The question is which of 9 crystals of space group Fmmm has a minimum direct gap of 2.176 eV, within 0.100 eV. I calculated the minimum direct gap one candidate at a time with PBE in GPAW.

For each candidate, the formation energy is known from earlier calculations and is shown below.

```
candidate  formation energy (eV/atom)
CsSnPbF5                        −2.38
TiSiO4                          −2.82
NaAlAsI                         −0.50
CsSnPbBr5                       −1.21
CsSnPbCl5                       −1.39
K5Sr2P3                         −0.51
GaTlTeSe                        −0.46
SnSiO4                          −1.91
CsSnPbI5                        −0.95
```

I chose the next candidate using a trend from earlier results: for crystals of space group Fmmm, a higher formation energy mostly means a smaller minimum direct gap.

First I calculated GaTlTeSe and got 0.439 eV. To bring the value up, SnSiO4 is chosen for its lower formation energy (−1.91 eV/atom). Result: 2.185 eV. This is the one, and the search ends here.